# Searching over strain along [100] under uniaxial stress for a target band gap in SiGeO4 (Cmmm)

Our question: at what strain along [100] under uniaxial stress does the band gap of SiGeO4 (Cmmm) reach 2.39 eV, within 0.01 eV? We answer it with PBEsol+D3 calculations in PySCF 2.15.1. Before these calculations, each structure was relaxed with PBE. Keep in mind that we cannot pick any setting we like. Runs exist for -2.4, -1.2, 0, +1.2 and +2.4 % and nothing else.

First try: -1.2 %. This gives 2.54 eV. The value is above the target. With a single point we cannot yet see the direction. We try -2.4 %. The result is 2.60 eV.

The value moved away from the target. We reverse and run at 0 %. This gives 2.49 eV. Fit a straight line to the last two points. The target falls at roughly +2.2 %. So we run at +2.4 %, the nearest setting. We get 2.39 eV. The result lies within the tolerance. The search is over after four runs.